Selecting, from crystals of space group P-43m, a crystal of given density

This section searches 9 crystals of space group P-43m for one whose density equals 3.49 g/cm³, allowing a deviation of 0.09 g/cm³. Each candidate is calculated separately in GPAW with revPBE.

For all candidates, the mean atomic mass is known in advance and is given below.

```
candidate,mean atomic mass (u)
Si7Sn,39.4
Al3GaSb4,79.7
Si7C,26.1
Cd4Se3S,89.8
Si4Ge3C,42.8
SiGe7,67.1
GaAl3As4,56.3
ZnCd3O4,58.3
Cd4SeS3,78.1
```

The choice of candidates draws on earlier results for crystals of space group P-43m, which indicate that a higher mean atomic mass mostly goes together with a higher density.

The calculation for Si7C, taken first, gives 2.43 g/cm³. The result is below the target, which points to a crystal with a higher mean atomic mass. For Si4Ge3C, with a mean atomic mass of 42.8 u, the value obtained is 3.76 g/cm³. A straight line through the last two results places the target at a mean atomic mass of about 39.4 u. Of the remaining candidates, Si7Sn comes nearest, with 39.4 u, and it gives 2.92 g/cm³. The guiding rule, applied to the results gathered so far, confines the mean atomic mass of the wanted crystal to the range from 39.4 u to 42.8 u. No candidate that remains untried lies in that range, and the search accordingly concludes after three runs. Of the crystals examined, Si4Ge3C came closest, with 3.76 g/cm³.